Finding a target maximum zone-centre phonon frequency without LO shift among crystals of space group R3m

The task was to find a crystal with a maximum zone-centre phonon frequency without LO shift of 443.8 cm⁻¹, within 20.0 cm⁻¹, among 16 crystals of space group R3m. Calculations used PET-MAD-S 1.6 in UPET, one crystal after another.

Earlier calculations gave the bulk modulus of each candidate. The table lists them.

```
candidate   bulk modulus (GPa)
LiCuIBr                  28.88
Si2Ge3Sn2C               73.34
ZnCdSe2                  52.90
AlGa4As4N                77.71
Si3Ge7                   71.29
AlInB2P4                 97.55
HfVCN                   253.28
AlGa4As2P3               72.17
Al5As4P                  69.96
Y2PdPtBi2                91.12
Re3MoTe4S4               69.96
In5SbAs3P                54.23
MgSnN2                  125.41
TiWC                    230.26
AlInAs2                  62.63
HfTaSiC                 179.15
```

Among crystals of space group R3m, a higher bulk modulus had mostly gone with a higher maximum zone-centre phonon frequency without LO shift in earlier results. We used this to choose. Si2Ge3Sn2C was calculated first. The maximum zone-centre phonon frequency without LO shift was 734.6 cm⁻¹. This was too high. We picked LiCuIBr, with a lower bulk modulus of 28.88 GPa. The result was 348.2 cm⁻¹. A linear estimate placed the target at a bulk modulus of about 39.88 GPa. Among the remaining crystals, ZnCdSe2 was closest at 52.90 GPa. It came out at 208.7 cm⁻¹. The result for ZnCdSe2 moved away from the target. This went against the rule of thumb. So bulk modulus was not all that counted. The search went on. Since the result falls short of the target, the next candidate has a higher bulk modulus. We take AlGa4As2P3 (72.17 GPa) and find 445.4 cm⁻¹. This was the one. It met the target of 443.8 cm⁻¹, and the search ended after four runs.